At which isotropic strain does the pressure of CdSe (wurtzite) come to 5.0 GPa, within 0.3 GPa? We answer this with LDA calculations in the unnamed plane-wave code. Calculations are available only at -3, -2.4, -1.8 and -0.6 %.

The first run, at -0.6 %, gives 1.1 GPa.

The value so far is too low. Since compressing the lattice raises the pressure, the next run used -2.4 %, which gave 5.0 GPa.

This result lies within the tolerance, which ends the search after two runs.